### Searching crystals that contain silicon for a target band gap

Among 11 crystals that contain silicon, which reaches a band gap of 5.542 eV to within 0.200 eV? Calculations with VASP 6.6.1 at the r2SCAN0 level, one crystal at a time, decide it. These calculations use structures relaxed with PBEsol. The known mean atomic mass of each candidate:

| candidate | structure | mean atomic mass (u) |
|---|---|---|
| HfSiO4 | I4_1md | 45.10 |
| SiCO4 | I4_1md | 17.35 |
| Si3N4 | Fd-3m | 20.04 |
| HfSiC2 | R3m | 57.65 |
| Si5GeN8 | Pm | 23.22 |
| SiGe7 | P3m1 | 67.06 |
| SnSiO4 | P2 | 35.13 |
| MoSi2 | P6_222 | 50.71 |
| ScInSi2O7 | C2 | 29.81 |
| SiGeSnC3 | Cm | 42.58 |
| Si3Sb4O12 | I-43d | 40.17 |

Among crystals that contain silicon, a higher mean atomic mass has mostly gone with a smaller band gap in earlier results. The choice follows this.

For MoSi2, the first candidate, the result is 1.339 eV.

Too low. Next is Si5GeN8, with the lower mean atomic mass of 23.22 u, giving 6.741 eV.

By a straight line through the last two results, the target lies at a mean atomic mass of about 29.32 u. The closest remaining crystal, ScInSi2O7 (29.81 u), gives 6.612 eV.

Above the target, hence SnSiO4 next, whose mean atomic mass of 35.13 u is higher. Result: 5.651 eV.

That matches 5.542 eV within tolerance, and this crystal is the one looked for, found after four runs.